One at a time, candidates from 12 crystals that contain arsenic are calculated with PET-OMAD-S in UPET until one shows a Debye temperature of 263.4 K, within 6.0 K. The search can draw on the mean atomic mass of each candidate, already known and given in the table below.

| candidate | structure | mean atomic mass (u) |
|---|---|---|
| TaNbWMoAs8 | Cm | 96.1 |
| Cd2SiGeAsP3 | P1 | 61.7 |
| Ga4As3P | P-43m | 66.8 |
| Al4GaInAs2P4 | C2 | 47.2 |
| Al4Sb3As | P3m1 | 68.5 |
| Mg2SiSnAs4 | I-4 | 61.9 |
| In3As2P | Imm2 | 87.5 |
| In3AgSbAsSe2 | Pmm2 | 100.9 |
| Al5SbAs4 | R3m | 55.6 |
| AlIn2As3 | I-4m2 | 80.2 |
| Al2In3As4N | R3m | 71.2 |
| Ag3As | Cu3Au type | 99.6 |

Previous results for crystals that contain arsenic show mean atomic mass and Debye temperature mostly moving in opposite directions, those with a higher mean atomic mass having a lower Debye temperature. This guides the selection.

The calculation for the first candidate, In3As2P, yields 248.8 K.

Too low a result calls for a lower mean atomic mass. The choice falls on AlIn2As3, whose mean atomic mass is 80.2 u, and it gives 260.1 K.

With this result the search is complete after two runs, and this crystal is the one sought.